# Screening crystals of three elements for a target band gap

Task: find which of 10 crystals of three elements has a band gap of 4.036 eV, within 0.200 eV. The band gap is calculated for one candidate at a time, with GLLB-SC in GPAW 26.7.0. All geometries come from a prior relaxation with r2SCAN. Known mean atomic mass for all candidates:

```
candidate  structure  mean atomic mass (u)
K4HgP2          R-3m                    60
MgZn5S6         Pmm2                    45
KClO3            R3m                    25
HfTiO4      I4_1/amd                    48
ZnSnO3           R3c                    46
HgPb5S6        P-6m2                   119
Zn2TeSe        P-4m2                    84
HfTiO4        P4/mmm                    48
ZrTiO4          P2_1                    34
Al2BN3        P6_3mc                    18
```

Earlier results for crystals of three elements show that a higher mean atomic mass mostly goes with a smaller band gap. This guides the choice. The first run is on HfTiO4 (P4/mmm). It gives 3.085 eV. Too low, so we look for a lower mean atomic mass. ZrTiO4 has 34 u. It gives 4.664 eV. A linear estimate puts the target at about 40 u in mean atomic mass. The nearest candidate left is MgZn5S6, with 45 u. Result: 3.908 eV. This crystal fits the target 4.036 eV. The search ends here, after three runs.